ZrTi3O8 (C222): which biaxial strain in the (100) plane gives a strain normal to the plane of -2.1 %, to within 0.2 %? Calculations with rigid-ion Morse in LAMMPS should answer this. We are restricted to -2.4, -1.2, +1.2 and +2.4 %. Any other setting cannot be run.

Run 1, at +1.2 %, gives -1.1 %.

As the value is too high and a crystal that is stretched in a plane usually gets thinner across it, the search moves to +2.4 %. This gives -2.1 %. This is close enough to -2.1 %, so the search ends here, after two runs.